To find out which biaxial strain in the (0001) plane gives Sc4InN5 (R-3m) a band gap of 0.336 eV, within 0.009 eV, we carry out a series of PBEsol calculations in Quantum ESPRESSO. Calculations are available only at the following settings: -1.5, -0.75, 0, +0.75 and +1.5 %.

At +1.5 %, the first run gives 0.458 eV. Starting at the limit of the range, the first run gave too high a value. The remaining settings all lie on one side of it. Of these, 0 % comes next. Its run gives 0.397 eV. Following a straight line through the previous two results leads to about -1.50 %, so the next run is at -1.5 %. It gives 0.284 eV. The last two runs, joined by a straight line, suggest about -0.81 %. We therefore try -0.75 %, the nearest available setting, which gives 0.342 eV. With that, the target is met within the tolerance, and the search ends.

For reference, all of the runs discussed so far are collected in the following table in the order in which they were made.

```
strain (%)  band gap (eV)
1.5                 0.458
0                   0.397
-1.5                0.284
-0.75               0.342
```